# The band gap of crystals of space group F-43m and the choice of one crystal to match a target

The target was a band gap of 3.3 eV, with a tolerance of 0.2 eV, and the candidates were 12 crystals of space group F-43m. Each run used MS2 in GPAW and covered a single candidate. The calculations started from structures that had been relaxed with PBEsol. The mean atomic mass of each candidate was already known and was listed in the table below.

```
candidate	mean atomic mass (u)
TiSiO4	23.32
Li2CuGe	37.51
SnSiO4	35.13
Li2AuGe	70.87
Fe2NiSi	49.62
ZnTeO4	42.83
MgZnAl4O8	23.26
SiGeO4	27.45
ZnSO4	26.91
Li2ZnGe	37.97
CsRbSnCl6	61.09
CsLiMoO4	42.83
```

Among crystals of space group F-43m, earlier results showed that the band gap was mostly smaller where the mean atomic mass was higher. The search followed this trend.

1. We began with Li2ZnGe and obtained 0.0 eV.
2. The value lay below the target, so the search moved to a lower mean atomic mass. For MgZnAl4O8, with 23.26 u, the calculation gave 4.7 eV.
3. Treating the last two results as lying on a straight line suggested a mean atomic mass of about 27.64 u, so SiGeO4, with 27.45 u, was calculated next, yielding 4.4 eV.
4. Being too high, the result led to the choice of SnSiO4, a crystal with a higher mean atomic mass of 35.13 u, which yielded 3.4 eV.

This crystal fell within the tolerance, so the search was complete after four runs.